**Which of the crystals that contain antimony has the wanted minimum direct gap**

We're looking among 10 crystals that contain antimony for one with a minimum direct gap of 1.40 eV, give or take 0.06 eV. Each candidate is calculated with PBE in GPAW, one after the other. One thing to keep in mind: the structures were relaxed beforehand with a different method, PBEsol.

Here's the mean atomic mass of each candidate, known before we start.

| candidate | structure | mean atomic mass (u) |
|---|---|---|
| TaPb2SbO6 | Amm2 | 81 |
| K2NbSbO6 | P4/mmm | 39 |
| GaAlSb2 | P3m1 | 85 |
| LiSbSeO | R3m | 56 |
| Al3GaSb4 | Amm2 | 80 |
| Sc2Sb2Te3S3 | Cm | 81 |
| Na3SbS3 | R3c | 41 |
| AlGa4Sb5 | I-4 | 91 |
| AlB2Sb2As | P3m1 | 61 |
| KSbO3 | Pnma | 42 |

The choice is guided by earlier results for crystals that contain antimony, in which a higher mean atomic mass mostly came with a smaller minimum direct gap.

First we calculate TaPb2SbO6. The result is 1.05 eV.

The value is below the target, so we move to Al3GaSb4, with its lower mean atomic mass of 80 u. It gives 0.55 eV.

The rule of thumb doesn't hold for Al3GaSb4: the result got further from the target, so other things matter besides the mean atomic mass. Since that's too low, we look for a lower mean atomic mass. For LiSbSeO the mean atomic mass is 56 u, and the result is 1.93 eV.

A straight line through the last two results puts the target at a mean atomic mass of about 65 u. Of the crystals left, AlB2Sb2As comes nearest with 61 u, and it gives 1.37 eV.

This is close enough to the target of 1.40 eV, so the search can stop with this crystal.